Picking a crystal by density among crystals of the WC type that contain phosphorus

Here's a search through 9 crystals of the WC type that contain phosphorus for a density of 6.4 g/cm³ (tolerance 0.1 g/cm³). Each density is a PBE calculation in VASP, done one candidate at a time.

For each candidate, the mean atomic mass is already available:

```
candidate	mean atomic mass (u)
CuP	47.3
BP	20.9
NbP	61.9
InP	72.9
CdP	71.7
MoP	63.5
AgP	69.4
PtP	113.0
BiP	120.0
```

Among crystals of the WC type that contain phosphorus, the earlier data show mean atomic mass and density mostly rising together: a higher mean atomic mass usually means a higher density. The choice of candidates follows that.

First up: PtP, with a density of 11.4 g/cm³. That's above the target. Next is CuP, whose mean atomic mass is lower at 47.3 u, and it gives 5.2 g/cm³. Drawing a straight line through the previous two points, the target should be near a mean atomic mass of 60.0 u. The nearest remaining candidate is NbP, at 61.9 u, which gives 6.4 g/cm³. This one meets the target of 6.4 g/cm³, so the search ends here after three runs.